# Matching a wanted band gap among crystals that contain magnesium

We have 13 crystals that contain magnesium and want one with a band gap of 5.76 eV, give or take 0.10 eV. Each candidate gets its own G0W0@PBE calculation in VASP. The structures come from an earlier relaxation with LDA. For each candidate, the table lists the mean atomic mass, which is known beforehand.

<table>
<tr><th>candidate</th><th>structure</th><th>mean atomic mass (u)</th></tr>
<tr><td>MgZnO2</td><td>R-3m</td><td>30</td></tr>
<tr><td>MgO</td><td>zinc blende</td><td>20</td></tr>
<tr><td>MgTiO3</td><td>R-3</td><td>24</td></tr>
<tr><td>MgZnO2</td><td>P3m1</td><td>30</td></tr>
<tr><td>MgHf2ZnO6</td><td>R3</td><td>54</td></tr>
<tr><td>MgZn2S3</td><td>P3m1</td><td>42</td></tr>
<tr><td>Mg2TiGeO6</td><td>R3</td><td>27</td></tr>
<tr><td>MgBe2As2</td><td>P-3m1</td><td>38</td></tr>
<tr><td>MgSnO3</td><td>R-3</td><td>38</td></tr>
<tr><td>MgGeO3</td><td>R-3</td><td>29</td></tr>
<tr><td>Mg3SeS2</td><td>P3m1</td><td>36</td></tr>
<tr><td>Mg5ZnO6</td><td>P-3m1</td><td>24</td></tr>
<tr><td>MgSiO3</td><td>R-3</td><td>20</td></tr>
</table>

The search draws on a trend in earlier results for crystals that contain magnesium. Those with a higher mean atomic mass mostly show a smaller band gap.

1. The first candidate is MgBe2As2, and its band gap comes out at 0.92 eV.
2. That is too low, so we pick a crystal with a lower mean atomic mass: MgSiO3, with 20 u. It gives 9.15 eV.
3. Drawing a straight line through the latest two points, we expect the target at a mean atomic mass of about 27 u. Mg2TiGeO6, with 27 u, is the nearest choice and returns 5.64 eV.
4. To raise the value, we try MgTiO3, with a mean atomic mass of 24 u, which is lower. It returns 5.76 eV.

This is the crystal the search is after, found after four runs.